At which share of Sb replaced by Sn does the lattice parameter c of AlGaIn2Sb4 (P-4m2) reach 12.88 Å, within 0.01 Å? Calculations with PET-OMat-S in UPET answer this question. Calculations can only be run at 0, 6.25, 12.5 and 25 %.

With the first setting, 0 %, the value is 12.85 Å.

Because the opening run already used the outermost setting and came out too low, the search could move in one direction only. The next run used 12.5 %, with the result 13.00 Å.

With the target bracketed by 0 % and 12.5 %, the run at 6.25 % follows, giving 12.88 Å.

The target of 12.88 Å is met within the tolerance, and no further runs are needed.

In the table that follows, each run is given in the order in which it was performed.

```
share replaced (%)	c (Å)
0	12.85
12.5	13.00
6.25	12.88
```